For AlP (zinc blende), the task is to tune the shear strain between [110] and [001] until the minimum direct gap is 4.063 eV, within 0.010 eV. Each setting is calculated with HSE06 in VASP. We did not relax the structures with the same method. They had been relaxed with PBEsol before these calculations. The available settings are 0, +1.2, +2.4 and +3.6 %, and any answer must come from this list.

A first run at 0 % yields 4.209 eV. The first run already used the setting at the end of the range, and its value came out too high. Only settings on one side remain, so the next run used +2.4 %, which gave 4.063 eV. The value is within the tolerance, and we stopped the search at this point, after two runs in total.